We search for the biaxial strain in the (001) plane that brings the density of Sr3Ti2O7 (I4/mmm) to 5.081 g/cm³ ± 0.010 g/cm³. All runs use PET-OMAD-S in UPET. The available settings are -2, -1, 0, +1 and +2 %. No other settings can be run.

The search begins at 0 %, which gives 5.124 g/cm³. The value so far is too high. Since stretching a crystal usually lowers its density, the next setting is +1 %. It gives 5.055 g/cm³. Between 0 % and +1 % there is no further setting to try. Their results enclose 5.081 g/cm³, yet neither is within the tolerance. The closer one is +1 %, at 5.055 g/cm³. A linear estimate places the target near +0.6 %.